## Setting the band gap of ZnTe (zinc blende) through the share of Zn replaced by Mg

Calculations with RPBE in GPAW are used to find at which share of Zn replaced by Mg the band gap of ZnTe (zinc blende) comes to 1.057 eV, within 0.070 eV. Runs are possible only at 0, 25, 50, 75 and 100 %.

First run: 100 %, giving 2.400 eV. The first run was at an end of the available range, and the result came out too high. This leaves settings on one side only. The next choice is 75 %, which gives 1.855 eV. Drawing a straight line through the last two results gives about 38 %. At 50 %, the nearest setting, the result is 1.517 eV. From a straight line through the last two points, the target lies at about 16 %. The run at 25 % gives 1.257 eV. A linear estimate from the last two runs puts the target near 6 %. We run at 0 %, the closest setting, and get 1.065 eV. This is within the tolerance, so the search ends.